This section finds, by SevenNet-0+D3(BJ) calculations in SevenNet 0.13.0, the pressure at which the mean nearest-neighbour distance of MgZrF6 (Fm-3m) comes within 0.0100 Å of 1.8856 Å. Calculations are available only at 0, 5, 10 and 20 GPa.

The first run, at 0 GPa, gives 1.9970 Å. It is known that pressure usually brings the atoms closer together. As the value so far is too high, the search continued with 10 GPa. The result was 1.9185 Å. The value moved toward the target without reaching it, so the setting is taken further, to 20 GPa. Result: 1.8672 Å. No setting meets the tolerance. The neighbouring settings 10 GPa and 20 GPa bracket the target 1.8856 Å, but neither result is close enough. The closest is 20 GPa, with 1.8672 Å. Linear interpolation between the two results reaches the target at about 16.4 GPa.